**Screening of crystals that contain phosphorus by mean nearest-neighbour distance**

Which of 9 crystals that contain phosphorus has a mean nearest-neighbour distance of 2.5513 Å, within 0.0300 Å? The mean nearest-neighbour distance is calculated for one candidate at a time, with PBE in SIESTA 5.4.2. Known mean atomic mass of each candidate:

```json
[
  {"candidate": "NaCdP (P6_3mc)", "mean atomic mass (u)": 55},
  {"candidate": "TaNbAsP (Imm2)", "mean atomic mass (u)": 95},
  {"candidate": "Si2P2O (I4/mmm)", "mean atomic mass (u)": 27},
  {"candidate": "Mg3SbP (Cmme)", "mean atomic mass (u)": 45},
  {"candidate": "TaNb2P3 (P-6m2)", "mean atomic mass (u)": 77},
  {"candidate": "BaPO3 (P2_1/c)", "mean atomic mass (u)": 43},
  {"candidate": "Al3Ga3PN5 (P3m1)", "mean atomic mass (u)": 33},
  {"candidate": "AlGaP2O8 (C2)", "mean atomic mass (u)": 24},
  {"candidate": "Li3PS4 (I-42m)", "mean atomic mass (u)": 23}
]
```

Among crystals that contain phosphorus, a higher mean atomic mass mostly goes with a larger mean nearest-neighbour distance. This is known from earlier results. The search uses it to pick candidates.

First: BaPO3. Result: 1.8005 Å.

Too low. So the next pick has a higher mean atomic mass. TaNbAsP, with 95 u, gives 2.5660 Å.

The target was 2.5513 Å. This crystal meets it. No further candidates are needed.